At which share of Ti replaced by Nb does the volume per atom of TiB2 (P6/mmm) reach 8.855 Å³, to within 0.040 Å³? Calculations with PBEsol in VASP are used to find out. The choice of settings is limited to 0, 33.3, 66.7 and 100 %, and no further values can be calculated.

The first run, at 100 %, gives 9.095 Å³. With the first setting already at the limit of the range and its result too high, every remaining candidate lies on one side. Next in line is 33.3 %, with a result of 8.632 Å³. A linear estimate from the last two runs puts the target at roughly 65 %. We therefore run at 66.7 %, the closest available setting, and obtain 8.861 Å³. Since this is close enough to 8.855 Å³, the search ends at this point.

Below, the runs just described are listed in the order in which they took place.

| share replaced (%) | volume per atom (Å³) |
|---|---|
| 100 | 9.095 |
| 33.3 | 8.632 |
| 66.7 | 8.861 |